We calculate the band gap of 10 crystals that contain gallium one after another, with HSE06 in VASP 6.6.1, until one lands within 0.100 eV of 0.401 eV. A prior relaxation with r2SCAN supplies the structures used here. The mean atomic mass of each candidate, known beforehand, appears below.

\begin{tabular}{lrr}
\hline
candidate & structure & mean atomic mass (u) \\
\hline
YAl2GaN4 & C2/m & 33.6 \\
Al3GaSb3As & Amm2 & 73.9 \\
GaAgTe2 & P-4m2 & 108.2 \\
Al5GaAs3N3 & P3m1 & 39.3 \\
Al2GaInP4 & R3m & 45.3 \\
Ga4BiP3 & P-43m & 72.6 \\
Sc3Al3GaIn4BN12 & P3 & 38.5 \\
Ga3In2SbAs4 & R3m & 86.0 \\
Al2GaAsP2 & I-4m2 & 43.4 \\
Nb2GaInO8 & P2 & 41.5 \\
\hline
\end{tabular}

Among crystals that contain gallium, earlier results show that a higher mean atomic mass mostly goes with a smaller band gap. This guides the choice.

The first calculation treats Al2GaInP4 and yields 1.924 eV.

The result exceeds the target. We move to a higher mean atomic mass and pick Al3GaSb3As (73.9 u), which gives 0.549 eV.

Since the value is too high, we choose Ga3In2SbAs4, whose mean atomic mass is higher at 86.0 u. Its result is 0.269 eV.

The search ends without a match. The results so far and the search rule place the wanted crystal at a mean atomic mass between 73.9 u and 86.0 u, but no untried candidate falls in that range. The closest result is that of Ga3In2SbAs4, at 0.269 eV.